Among 11 crystals that contain arsenic, one with a formation energy of -0.69 eV/atom, within 0.03 eV/atom, was searched for by calculating candidates one by one with PET-OMAD-S in UPET 0.3.1. The mean atomic mass of each candidate is already known and listed below.

| candidate | mean atomic mass (u) |
|---|---|
| Al2InAsP2 (P3m1) | 50.9 |
| In5As2P2N (R3m) | 80.0 |
| Al2InSb2As (Imm2) | 81.2 |
| Al2Ga4As3P3 (P3m1) | 54.2 |
| InAs (NiAs type) | 94.9 |
| Mg3SbAs (C2/m) | 53.9 |
| AlIn5As3P3 (P3m1) | 76.6 |
| ZnAl4As4S (R3m) | 50.5 |
| Nb2WMoAs4 (Pmm2) | 95.7 |
| Al6As2PN3 (Cm) | 32.1 |
| YAlAsP (R3m) | 55.4 |

For crystals that contain arsenic, earlier results indicate that the formation energy is mostly higher where the mean atomic mass is higher. This served as a guide in the search. For Nb2WMoAs4, the first candidate, the calculated formation energy is -0.43 eV/atom. Being too high, the value calls for a lower mean atomic mass. For AlIn5As3P3, with 76.6 u, the result is -0.23 eV/atom. Contrary to expectation, AlIn5As3P3 brought the result further away. Other factors besides the mean atomic mass play a role, and the search goes on. With the value above the target, we turned to Al6As2PN3, whose mean atomic mass is lower at 32.1 u, giving -0.70 eV/atom. With this result within the tolerance, the crystal meets the target of -0.69 eV/atom, and no further candidates were examined.